Selection of a candidate from crystals that contain calcium on the basis of mean nearest-neighbour distance

Which of 12 crystals that contain calcium has a mean nearest-neighbour distance of 2.190 Å within 0.060 Å? To answer this, candidates were calculated one after another using PBE as implemented in SIESTA 5.4.2. For all candidates, the mean atomic mass is available beforehand, as listed below.

| candidate | structure | mean atomic mass (u) |
|---|---|---|
| Na3CaLaSe4 | P-43m | 63 |
| Ca2Sn | P6_3/mmc | 66 |
| Ba3CaP2O | P4/mmm | 76 |
| Ca4PtO6 | R-3c | 41 |
| Sr3Ca4La | Im-3m | 70 |
| Ca2AsBr | P3m1 | 59 |
| SrCaMg2O8 | P-1 | 25 |
| Ca3Ru2O7 | I4/mmm | 36 |
| CaCrO4 | I4_1/amd | 26 |
| Ca2WN2 | C2/m | 58 |
| CaCdSn | P-62m | 90 |
| CaLuAl4Ge4 | P2/m | 61 |

For crystals that contain calcium, earlier calculations indicate that the mean nearest-neighbour distance is mostly larger where the mean atomic mass is higher. This relation informed the order in which candidates were examined.

The first candidate is CaCrO4, for which the mean nearest-neighbour distance comes out at 1.788 Å. The value lies below the target. The next candidate, Ca4PtO6, has a higher mean atomic mass of 41 u and yields 2.187 Å. This is the crystal sought, identified after two runs.